**The elastic constant C12 of crystals of space group R3m: locating a chosen value**

To find which of 10 crystals of space group R3m reaches an elastic constant C12 of 220 GPa within 5 GPa, calculations with PET-OMat-S in UPET are made candidate by candidate.

The table below summarises the volume per atom of the candidates, known from earlier calculations.

```
candidate  volume per atom (Å³)
NiGeTeS                  18.985
AlCu2Pt                  13.356
In4As2PN                 25.235
TaNbCo9W                 11.865
Hf3VWC5                  11.326
In7As3P4                 27.793
Si7Ge3                   21.285
Mo3N2                    11.293
GeSnSeS                  24.713
Mg2TeS                   28.392
```

Among crystals of space group R3m, a larger volume per atom has mostly gone with a lower elastic constant C12 in earlier results, and this guides the search.

The search starts with Si7Ge3, which gives 41 GPa. Too low a result calls for a smaller volume per atom, and Mo3N2, with 11.293 Å³, gives 219 GPa. The crystal thus meets the target within the tolerance, and the search ended.